Screening crystals of space group P4/mmm by shear modulus

Aim: among 11 crystals of space group P4/mmm, find one with a shear modulus of 156.6 GPa, within 5.0 GPa. Candidates are calculated one by one with PET-OMat-S in UPET 0.3.1.

Values of mean nearest-neighbour distance for the candidates come from earlier calculations and are given below.

| candidate | mean nearest-neighbour distance (Å) |
|---|---|
| TaCrC2 | 2.164 |
| TaCo2Rh | 2.632 |
| FeCoPd2 | 2.675 |
| GaAlN2 | 2.087 |
| BaTi2Sb2S | 2.710 |
| CsRbSn2Br6 | 3.181 |
| Ba2MgHgO4 | 2.198 |
| Al2NiCu | 2.519 |
| HfNiSi2 | 2.708 |
| Ba2VNiO6 | 2.112 |
| FeAgPd6 | 2.735 |

For crystals of space group P4/mmm, earlier results link a larger mean nearest-neighbour distance with a lower shear modulus in most cases. That trend steers the choice of candidate.

HfNiSi2 is calculated first and gives 54.0 GPa.

Below the target, so the search moves to a smaller mean nearest-neighbour distance. GaAlN2, with 2.087 Å, gives 161.2 GPa.

This is the crystal in question, and the search ends.